# Matching a wanted formation energy within a set of crystals that contain molybdenum

Which of 14 crystals that contain molybdenum has a formation energy of -2.090 eV/atom, within 0.090 eV/atom? We calculate the formation energy for one candidate at a time, with PBEsol in Quantum ESPRESSO 7.5.

Below is the mean nearest-neighbour distance of each candidate, as found in earlier calculations.

| candidate | structure | mean nearest-neighbour distance (Å) |
|---|---|---|
| Zr2HfMoN4 | Cm | 2.2301 |
| WMoO6 | P-1 | 1.7758 |
| FeMo | CsCl type | 2.5703 |
| Li2ZrMoO6 | R3 | 1.9343 |
| Co5Mo3 | R32 | 2.3421 |
| WMoO6 | P4cc | 1.8153 |
| Ti2MoN3 | I4/mmm | 2.0988 |
| TiW2MoGe8 | Pm | 2.5871 |
| HfMoN2 | P312 | 2.2030 |
| Mn2MoGeO7 | Cm | 1.8227 |
| Hf2WMoN4 | P-6m2 | 2.1698 |
| MoSn2 | P6_222 | 2.8784 |
| Nb2Mo2P3C | P3m1 | 2.3751 |
| IrMo3 | Pm-3n | 2.5412 |

The mean nearest-neighbour distance helps us here. In earlier results for crystals that contain molybdenum, crystals with a larger mean nearest-neighbour distance mostly also had a higher formation energy. The search begins with IrMo3, which gives -0.098 eV/atom. Too high. We need a smaller mean nearest-neighbour distance, so we take WMoO6 (P4cc) (1.8153 Å). It gives -2.084 eV/atom. So this is the crystal we were looking for.